# Candidates from crystals of three elements for a given minimum direct gap

Using GPAW 26.7.0 with TASK, candidates among 13 crystals of three elements are calculated one by one until one has a minimum direct gap of 1.57 eV, within 0.09 eV. Geometries come from an earlier relaxation with PBEsol. Listed below is the mean atomic mass of every candidate, known in advance.

| candidate | structure | mean atomic mass (u) |
|---|---|---|
| ZrCoSb | half-Heusler | 91 |
| InAlN2 | P3m1 | 42 |
| Zn2TeSe | P3m1 | 84 |
| LiNbS2 | P6_3/mmc | 41 |
| KZnSb | P-6m2 | 75 |
| Si4GeSn | Imm2 | 51 |
| ZrTiO4 | I-4m2 | 34 |
| YScN2 | C2/m | 40 |
| AlGa2N3 | I-4m2 | 35 |
| SiGe5N8 | I-4 | 36 |
| SrTiO3 | cubic perovskite | 37 |
| ScH3O3 | P6_3/m | 14 |
| Cd2TeSe | P3m1 | 108 |

Earlier results for crystals of three elements show that those with a higher mean atomic mass mostly have a smaller minimum direct gap. This guides the choice. The first calculation, for ZrTiO4, gives 3.35 eV. To bring the value down, KZnSb is chosen (mean atomic mass 75 u, higher). Result: 1.63 eV. This is the crystal that was looked for, so the search stops here.